## Zr3HfO8 (Amm2): locating a target density as a function of strain along [001] under uniaxial stress

A target density of 7.08 g/cm³ for Zr3HfO8 (Amm2), within 0.01 g/cm³, is approached by varying the strain along [001] under uniaxial stress, with each run computed using PBE in VASP. Runs could be performed at -4.5, -3, -1.5 and 0 % only.

The first run, at 0 %, gives 7.00 g/cm³. The value obtained so far was too low. Since stretching a crystal usually lowers its density, the search was moved to -3 %, where 7.17 g/cm³ was obtained.

From a straight line through the two most recent results, the target is expected at about -1.4 %. At -1.5 %, the nearest available setting, 7.09 g/cm³ is obtained. This result is within the tolerance, so the search was concluded.